We look among 8 crystals of space group P-1 for one with an effective hole mass of 1.6 mₑ, within 0.1 mₑ. The effective hole mass is calculated with r2SCAN in VASP 6.6.1, one candidate after another. The geometries entering these calculations come from an earlier relaxation with PBEsol. Earlier calculations provide the band gap of every candidate. These values are collected in the following table.

| candidate | band gap (eV) |
|---|---|
| HfSi2GeO8 | 3.5 |
| ZnH2SO5 | 5.2 |
| NaV4SbO12 | 1.5 |
| Hf2SiGeO8 | 3.5 |
| LaB2ClO4 | 5.3 |
| PdPtSe2S2 | 0.6 |
| VCdBiO6 | 1.2 |
| CsSb2Se4 | 1.0 |

The search is guided by a trend seen in earlier results for crystals of space group P-1, namely that those with a larger band gap mostly also have a larger effective hole mass.

The search opens with LaB2ClO4, which gives 2.4 mₑ. Too high. Following the rule of thumb, we move to a smaller band gap and calculate HfSi2GeO8 (3.5 eV), which gives 1.6 mₑ. With this value inside the tolerance, the search is complete after two runs, and this crystal is the one sought.